Question: which of these 14 crystals that contain aluminium reaches a minimum direct gap of 4.031 eV, within 0.100 eV? We answer it with PBE in VASP, one candidate per run.

Earlier calculations give the formation energy of each candidate. The table lists them.

```
candidate	formation energy (eV/atom)
Al3Ga2As5 (R3m)	-0.43
Al2In3As3P2 (R3m)	-0.32
AlGa3Ag4O8 (P-3m1)	-1.42
YAl3N4 (Cmmm)	-1.11
Sc5AlN6 (P31m)	-1.68
Al4PN3 (Pm)	-0.98
LiAlO2 (Cmmm)	-2.69
Sc3AlN4 (Pmmm)	-1.65
Al2Ga3InAs6 (Cm)	-0.36
Ga3AlAs4 (Pmm2)	-0.38
Al3In4BN8 (Cm)	-0.34
LuAlN2 (I4_1/amd)	-1.36
AlGaO3 (R3m)	-2.39
Sc2AlGaN4 (P4/mmm)	-1.13
```

For crystals that contain aluminium, earlier results show that a higher formation energy mostly goes with a smaller minimum direct gap. We use this to pick the next candidate.

Candidate 1 is AlGaO3. We get a minimum direct gap of 2.810 eV. This is too low. So we pick a crystal with a lower formation energy: LiAlO2, with -2.69 eV/atom. It gives 4.062 eV. So this crystal is the one we wanted. We stop.